Selecting from chromium-doped crystals by maximum atomic orbital moment

The search covers 8 chromium-doped crystals and looks for a maximum atomic orbital moment of 0.015 μB ± 0.001 μB. Each candidate gets its own PBEsol+SOC calculation in VASP. A prior relaxation with r2SCAN supplies the structures used here.

From earlier calculations, the candidates have the following maximum atomic spin moments:

| candidate | crystal structure | defect | max. spin moment of an atom (μB) |
|---|---|---|---|
| Cu2ZnSnS4 | I-4 | Cr-doped, cell of 32 atoms | 3.4 |
| Cu | fcc | Cr-doped, cell of 27 atoms | 3.2 |
| MgO | rock salt | Cr-doped, cell of 54 atoms | 3.5 |
| Bi2SeO2 | I4/mmm | Cr-doped, cell of 25 atoms | 2.9 |
| ZnS | zinc blende | Cr-doped, cell of 32 atoms | 3.4 |
| Si | diamond | Cr-doped, cell of 54 atoms | 2.3 |
| MoB2 | P6/mmm | Cr-doped, cell of 24 atoms | 1.6 |
| Ta2O5 | Cmmm | Cr-doped, cell of 28 atoms | 1.0 |

Earlier results on chromium-doped crystals guide the selection. Where the maximum atomic spin moment is larger, the maximum atomic orbital moment is mostly larger as well.

The first candidate is Cr-doped MgO, with a maximum atomic orbital moment of 0.041 μB.

The result exceeds the target. We move to a smaller maximum atomic spin moment and pick Cr-doped Bi2SeO2 (2.9 μB), which gives 0.010 μB.

A linear estimate points to a maximum atomic spin moment of roughly 3.0 μB. The closest remaining candidate is Cr-doped Cu, with 3.2 μB. It yields 0.015 μB.

The value falls within the tolerance, which makes this the crystal the search looks for.